Calculations with EAM, carried out in LAMMPS 22 Jul 2025, are used to find the share of Ni replaced by Al at which Ni2Pt (P-3m1) has a lattice parameter a of 2.5950 Å, to within 0.0020 Å. At settings other than 0, 5.56, 12.5 and 25 %, no runs could be done.

A first run is made at 5.56 %. It gives 2.6076 Å. As the value is too high and its dependence on the setting is not yet known, a second calculation is performed at 12.5 %. It yields 2.6247 Å. By a linear estimate based on the last two runs, the target lies at about 0.4 %. The next run is therefore at 0 %, with the result 2.5939 Å. This lies within the tolerance, and the search ends after three runs.